Using pressure to adjust the lattice parameter a of YZn (CsCl type)

Our task is to find the pressure that brings the lattice parameter a of YZn (CsCl type) to 3.501 Å, within 0.002 Å. Each trial is a calculation with PBEsol, run in VASP. The available settings are limited to 0, 0.5, 1 and 2 GPa. Other settings cannot be computed.

The search begins at 0 GPa, and this run gives 3.520 Å.

Here the result is too high. Since pressure usually shortens the lattice parameters, we can tell where to look rather than guess. The next run uses 0.5 GPa, and it yields 3.511 Å.

Following the straight line through the last two runs leads to about 1.06 GPa. So the next run is at 1 GPa, which yields 3.502 Å.

This meets the target of 3.501 Å within the tolerance. The search took three runs.